For VMoSe2S2 (P-6m2), the biaxial strain in the (0001) plane giving a strain normal to the plane of 0.86 %, with a tolerance of 0.07 %, was searched for. The calculations were carried out at the PBE+D3(BJ) level using GPAW. Only the settings -1.5, -0.75, +0.75 and +1.5 % can be used for the runs.

Initially, +0.75 % was used, and −0.32 % was obtained. A value that is too low has been obtained up to this point. Since a crystal that is stretched in a plane usually gets thinner across it, the setting −0.75 % is selected next, and the result is 0.37 %. A linear estimate from the two most recent runs gives about −1.82 %. Since −1.5 % is the nearest available setting, it was used. The result was 0.84 %. The tolerance is met, and the search is concluded with three runs in total.